### Search among crystals of space group P2/m for a chosen band gap

Among 8 crystals of space group P2/m, one is sought whose band gap lies within 0.1 eV of 1.6 eV. Candidates are calculated one after the other, using RPBE in VASP. Before these calculations, each structure had been relaxed with PBEsol.

Known values of mean atomic mass for the candidates:

| candidate | mean atomic mass (u) |
|---|---|
| BaSrAs4O12 | 40 |
| Ta5Nb | 166 |
| BaSrP4O12 | 30 |
| BaSrNb4O12 | 44 |
| BaSrBi4O12 | 70 |
| WMo7 | 107 |
| BaSrSb4O12 | 50 |
| Ti2NbWO8 | 42 |

Earlier data on crystals of space group P2/m link the mean atomic mass to the band gap. A higher mean atomic mass there mostly means a smaller band gap. This directs the search.

The first candidate is BaSrP4O12. Its band gap comes out at 5.5 eV. Too high. WMo7 is chosen next for its higher mean atomic mass of 107 u. The result is 0.0 eV. The last two points, joined by a straight line, reach the target near a mean atomic mass of 85 u. BaSrBi4O12 is the nearest candidate left (70 u). It gives 1.5 eV. This crystal is the one sought. The search ends.